### Finding the thickness of a film with (001) faces that gives HfC (rock salt) a target work function

At which thickness of a film with (001) faces does the work function of HfC (rock salt) come to 4.20 eV, within 0.01 eV? We answer this with PBEsol calculations in VASP. Runs are available at 4.6, 9.2, 13.8 and 18.4 Å and at no other setting.

The first run, at 9.2 Å, gives 4.04 eV.

This is too low, and one run does not show which way to go, so we try 4.6 Å next. It gives 3.13 eV.

Since the result moves away from the target, we turn to the other side and run at 18.4 Å, which gives 4.20 eV.

The result lies within the tolerance, which ends the search after three runs.